The aim is to find the biaxial strain in the (001) plane at which Ti3Ag (Cu3Au type) has a volume per atom of 17.88 Å³, to within 0.02 Å³. Calculations were performed with EAM using LAMMPS. The search is restricted to the computed settings, namely -2, -1, 0, +1 and +2 %.

The first run, at +2 %, gives 18.13 Å³. As stretching a crystal usually gives it more volume, and the value obtained so far was too high, the search continued with +1 %. The result was 18.06 Å³. A linear estimate from the last two results places the target near -1.6 %. The closest setting, -2 %, gives 17.78 Å³. From the last two points, a linear estimate puts the target at roughly -0.9 %. The nearest setting is -1 %, where the result is 17.89 Å³. This is within the tolerance, and the search ends here.